The question here is at which biaxial strain in the (110) plane the volume per atom of Si (diamond) reaches 19.15 Å³, within 0.08 Å³. It is answered with LDA calculations in GPAW. For this question the available runs cover -3, -1.5, 0, +1.5 and +3 % only.

The opening run is made at +3 % and comes out at 20.67 Å³. So far the result is too high. It is known that stretching a crystal usually gives it more volume, so +1.5 % is the natural next step, and it gives 20.20 Å³. By a linear estimate from the last two runs, the target should lie near -1.9 %. Using the closest available setting, -1.5 %, gives 19.33 Å³. Still short of the target after a step in the right direction, the next run goes on to -3 % and gives 18.95 Å³. Between the neighbouring settings -3 % and -1.5 % the result passes the target of 19.15 Å³, but neither of them lands within the tolerance. The best available is -1.5 %, which gives 19.33 Å³, and a straight line drawn between the two results meets the target at about -2.2 %.